# Screening crystals that contain bromine for a specified band gap

This record addresses the following question: which of 12 crystals that contain bromine has a band gap of 1.448 eV, within 0.200 eV? The band gap is calculated for one candidate at a time with PBEsol in the unnamed plane-wave code. Earlier calculations give the following values of formation energy for the candidates.

```
candidate     structure  formation energy (eV/atom)
Sn2P2IBr             Cm                     -0.1364
Cs2Ca2Br3Cl3       Pmm2                     -2.2341
Rb2SeBr6          Fm-3m                     -1.0921
RbBrO3              R3m                     -0.7469
Ba4I2BrClF4        I4mm                     -3.1373
Ag5Br2N            R-3m                      0.3224
Li2BrCl            P3m1                     -1.7596
Cs2SeBr6          Fm-3m                     -1.1402
Na2OsBr6          Fm-3m                     -0.8326
Ca4BrClF6            Pm                     -3.5053
K2SeBr6           Fm-3m                     -1.0556
CaTiAsBr           Pmm2                     -0.8407
```

For crystals that contain bromine, earlier results indicate that formation energy and band gap mostly move in opposite directions. Candidates with a higher formation energy are therefore expected to have a smaller band gap.

The first calculation, for CaTiAsBr, yields 0.000 eV. Too low, so the search moves to a lower formation energy. Li2BrCl, with -1.7596 eV/atom, gives 5.030 eV. A straight line through the last two results puts the target at a formation energy of about -1.1052 eV/atom. Of the remaining candidates, Rb2SeBr6 comes nearest (-1.0921 eV/atom) and gives 1.581 eV. The result is close enough to 1.448 eV, so this is the crystal that was looked for. The search took three runs.